## Tuning the volume per atom of Si3PbC4 (P3m1) through the strain along [11-20] under uniaxial stress

For Si3PbC4 (P3m1), the volume per atom is to be brought to 12.01 Å³, within 0.01 Å³, by varying the strain along [11-20] under uniaxial stress. Calculations with PBEsol in VASP 6.6.1 supply the values. No setting other than -0.75, 0, +0.75 and +1.5 % is available for a run.

The search begins at 0 %, which gives 12.07 Å³. The value so far is too high. Since stretching a crystal usually gives it more volume, the next setting is -0.75 %. It gives 12.01 Å³. The target was 12.01 Å³. This result is within the tolerance, so no further run is needed.